Mean nearest-neighbour distance of Sc2Ge2O7 (C2/m) as a function of pressure

Goal: find the pressure at which the mean nearest-neighbour distance of Sc2Ge2O7 (C2/m) reaches 1.770 Å, within 0.001 Å. Calculations with rigid-ion Morse in LAMMPS. Runs are possible only at 0, 3, 6, 9 and 12 GPa.

The first calculation, at 0 GPa, returns 1.787 Å. As pressure usually brings the atoms closer together, a value that is too high calls for a step toward 6 GPa. That run gives 1.775 Å. A straight line through the last two runs reaches the target near 8.5 GPa. Nearest available setting 9 GPa gives 1.770 Å. That meets the target of 1.770 Å within tolerance. Search closed after three runs.

All runs described above are listed below in the order they were made.

| pressure (GPa) | mean nearest-neighbour distance (Å) |
|---|---|
| 0 | 1.787 |
| 6 | 1.775 |
| 9 | 1.770 |